For HfTi6C7 (R-3m), we search for the pressure that gives a volume per atom of 10.38 Å³ within 0.02 Å³. The runs use PBE in VASP 6.6.1. Calculations are available only at 0, 4, 8 and 12 GPa.

The search begins at 8 GPa, with a result of 10.21 Å³. The value so far is too low. Since pressure lowers the volume per atom, the next run uses 4 GPa. It gives 10.37 Å³. The tolerance is met, and the search ends here.